Among 10 films with (10-10) faces, we look for one with an ionisation energy of 5.634 eV, within 0.060 eV. The ionisation energy is calculated with HSE06@PBE in GPAW for one candidate after another. Before these calculations, the structures were relaxed with a different method, PBE. Below is the band gap of each candidate, taken from earlier calculations.

```
candidate	crystal structure	film	band gap (eV)
ZnS(10-10)	P6_3mc	6.7 Å	3.28
GeC(10-10)	wurtzite	11.3 Å, H-capped	3.47
SiC(10-10)	wurtzite	21.4 Å, H-capped	3.42
InAs(10-10)	–	8 Å, As at the surface	1.28
BN(10-10)	wurtzite	4.4 Å	5.54
Mg2Zn3SnSe3S3(10-10)	P31m	12.1 Å	2.16
CsInI2(10-10)	P-3m1	13.4 Å	3.12
MgTe(10-10)	wurtzite	4.0 Å	3.60
Al5InN6(10-10)	P31m	14.4 Å	3.66
Pb6SeS5(10-10)	P-3m1	7.4 Å	1.55
```

A useful guide comes from earlier results for films with (10-10) faces. Those with a larger band gap mostly have a higher ionisation energy, so we pick candidates with this in mind. First we calculate Al5InN6(10-10) and find 6.907 eV. The value lies above the target. Moving to a smaller band gap, we calculate Pb6SeS5(10-10), whose band gap is 1.55 eV, and get 5.551 eV. This is too low, so we turn to a crystal with a larger band gap: Mg2Zn3SnSe3S3(10-10), whose band gap is 2.16 eV. It gives 5.412 eV. The value for Mg2Zn3SnSe3S3(10-10) lies further from the target, which the rule of thumb did not predict. So the band gap is not all that matters, and we go on. Since we are below the target, we choose a crystal with a larger band gap. CsInI2(10-10), at 3.12 eV, gives 5.595 eV. This is the crystal we were looking for, and the search ends here after four runs.